## Band gap of B6PN5 (Cm) as a function of biaxial strain in the (010) plane

We search for the biaxial strain in the (010) plane that brings the band gap of B6PN5 (Cm) to 4.04 eV within 0.04 eV, using GFN1-xTB in tblite 0.8.0. The available runs cover -2, -1, 0, +1 and +2 % and no settings in between.

A first calculation at 0 % returns 3.73 eV.

That is too low, and one run does not show which way to go, so the second run uses −1 %. It gives 3.96 eV.

We need to go further in the same direction and run −2 %, which returns 4.18 eV.

This search ends without a qualifying setting. The neighbouring settings −2 % and −1 % bracket the target of 4.04 eV, and neither falls within the tolerance. The closest result belongs to −1 %, at 3.96 eV. Linear interpolation between the two results gives about −1.4 % for the target.